**Finding a crystal with a given transverse speed of sound among crystals of space group P6_3/mmc**

Among 11 crystals of space group P6_3/mmc, I searched for one whose transverse speed of sound is 4.4 km/s to within 0.1 km/s. Each candidate was calculated separately with PBE in VASP 6.6.1. I list the candidates with their mean atomic mass, which was available before the search.

| candidate | mean atomic mass (u) |
|---|---|
| SrGa2P2 | 58 |
| InCuO2 | 53 |
| K3Sb | 60 |
| CaGa2P2 | 48 |
| TiMoN2 | 43 |
| Li3Bi | 57 |
| Zn2In2O5 | 49 |
| NaCuAs | 54 |
| ScN | 29 |
| Na3P | 25 |
| AlAuS2 | 72 |

Earlier results for crystals of space group P6_3/mmc link the two properties: a higher mean atomic mass mostly means a lower transverse speed of sound. I pick the candidate accordingly. I started with CaGa2P2 and obtained 3.5 km/s. Since the value falls short of the target, I took ScN, whose mean atomic mass is lower at 29 u. The result was 4.4 km/s. This is the crystal the search was meant to find, and no further candidates need checking.